I ask which of 10 films that contain sulfur has an electron affinity of 5.051 eV, within 0.070 eV, and calculate the electron affinity for one candidate at a time with LDA in GPAW. The structures used here had been relaxed beforehand with r2SCAN, not with the method of the calculations themselves.

From earlier calculations, the candidates have the band gaps shown here.

\begin{tabular}{lrrr}
\hline
candidate & crystal structure & film & band gap (eV) \\
\hline
ZrSO(100) & P4/nmm & 7.2 Å & 1.782 \\
ZnHgSeS(11-20) & R3m & 8.1 Å & 1.139 \\
CuInS2(110) & I-42d & 7.8 Å & 0.682 \\
ZrSnS4(110) & Imma & 5.1 Å & 1.133 \\
PbSO3(010) & P2\_1/m & 10.8 Å & 2.854 \\
CdHg4S5(100) & Imm2 & 8.3 Å & 0.824 \\
HfSnS4(110) & Imma & 7.8 Å & 0.754 \\
SrSO3(010) & P2\_1/m & 7.9 Å & 3.775 \\
CdHgS2(100) & Pca2\_1 & 7.2 Å & 1.260 \\
PbS(110) & rock salt & 8.3 Å & 1.222 \\
\hline
\end{tabular}

For films that contain sulfur, earlier results show that a smaller electron affinity mostly comes with a larger band gap. This guides my choice among the candidates. For HfSnS4(110), the first candidate, the result is 5.575 eV. That is too high, so I turn to a crystal with a larger band gap: CdHgS2(100), whose band gap is 1.260 eV. It gives 4.850 eV. The linear estimate through the last two points is a band gap of 1.120 eV. The nearest candidate still open is ZrSnS4(110), with 1.133 eV. The result is 5.064 eV. This crystal fits 5.051 eV, and it ends the search after three runs.